Matching a target band gap among crystals of three elements

The search covers 13 crystals of three elements. The goal is a band gap of 5.8 eV, within 0.2 eV. Each candidate is calculated in turn with HSE06@PBE in GPAW. The geometries come from an earlier relaxation with PBEsol. For all candidates the mean atomic mass is known in advance.

```
candidate	structure	mean atomic mass (u)
Al2InAs3	C222	65.59
Li2HfO3	Immm	40.06
BaIn2P2	P6_3/mmc	85.78
Mg3ZnF8	Pmmm	24.19
ZnIn2Se4	Ama2	87.27
Al4GaSb5	Cm	78.65
TaNbO5	Cm	50.55
CdPdF6	R-3	41.60
Cs6I4O	R-3c	120.10
Ba3TeO2	I4/mmm	95.26
SiGe5N8	R-3m	35.95
MgHF	half-Heusler	14.77
K4HgP2	R-3m	59.85
```

Among crystals of three elements, those with a higher mean atomic mass mostly have a smaller band gap. Earlier results show this. The search uses it.

The search starts with Ba3TeO2. The result is 2.1 eV.

The result lies below the target. Next is CdPdF6, with a lower mean atomic mass of 41.60 u. It gives 4.0 eV.

The value is too low. So the next pick is MgHF, whose mean atomic mass is lower, at 14.77 u. It gives 5.7 eV.

This is the crystal that was sought. The search ends.